### Finding the biaxial strain in the (010) plane at which TiTaRe2 (Pmmm) attains a chosen density

At what biaxial strain in the (010) plane does TiTaRe2 (Pmmm) reach a density of 16.025 g/cm³, within 0.030 g/cm³? I addressed this with a series of PET-OMAD-S calculations in UPET. Calculations can be carried out only at the following settings: -1, 0, +1 and +2 %.

The first run, at +1 %, gave 16.128 g/cm³. Given that stretching a crystal usually lowers its density, and that the value so far was too high, the appropriate next setting was +2 %. At this setting I found 15.965 g/cm³. No available setting reached the target. The neighbouring settings +1 % and +2 % gave results on either side of 16.025 g/cm³, but neither fell within the tolerance. The closer of the two was +2 %, with 15.965 g/cm³, and a linear interpolation between them places the target at about +1.6 %.